Calculations with r2SCAN+D3(BJ) in VASP are used to find, among 11 crystals that contain selenium, a crystal with a density of 4.638 g/cm³, within 0.100 g/cm³. The candidates are treated one at a time.

The mean atomic mass of each candidate is already known and is listed in the following table.

| candidate | structure | mean atomic mass (u) |
|---|---|---|
| Sn2SeS3 | P-3m1 | 68.76 |
| Sn4SeSO6 | R3m | 56.82 |
| HfSeS | Cm | 96.51 |
| YTaSe4 | P-6m2 | 97.62 |
| ZrSeS | P2_1/m | 67.42 |
| Ga2In2Se3S | P3m1 | 79.76 |
| TiTeSe | P2_1/m | 84.81 |
| WSnSe2S2 | P3m1 | 87.44 |
| GaHgSeS | R3m | 95.34 |
| HfWSe2S2 | P3m1 | 97.40 |
| TaNbTe2SeS | P3m1 | 106.68 |

As earlier results for crystals that contain selenium show, those with a higher mean atomic mass mostly have a higher density as well, and this relationship informs the order in which candidates are examined.

The calculation for Ga2In2Se3S, taken first, gives 5.063 g/cm³. To lower the result, a candidate with a lower mean atomic mass is selected, namely Sn2SeS3 (68.76 u). It yields 4.790 g/cm³. A linear estimate from the last two results puts the target near a mean atomic mass of 62.64 u. The closest remaining candidate is ZrSeS (67.42 u), which yields 4.611 g/cm³. This crystal is therefore the one that was sought, and the search ends after three runs.